The question is which strain along [11-20] under uniaxial stress brings the band gap of Ca3P2 (P-3m1) to 1.758 eV, within 0.020 eV. Calculations with G0W0@PBE in ABINIT 10.8.3 answer it. These calculations start from structures relaxed with PBEsol. The set of possible settings is limited to -2, -1, 0, +1 and +2 %.

First setting: 0 %. Result: 1.888 eV. The result lies above the target. With one point, the trend is unknown. The next run, at -1 %, gives 2.026 eV.

Fitting a straight line to the last two points puts the target at about +0.9 %. The run at +1 %, the nearest option, gives 1.744 eV. The result lies within the tolerance. No further runs are needed.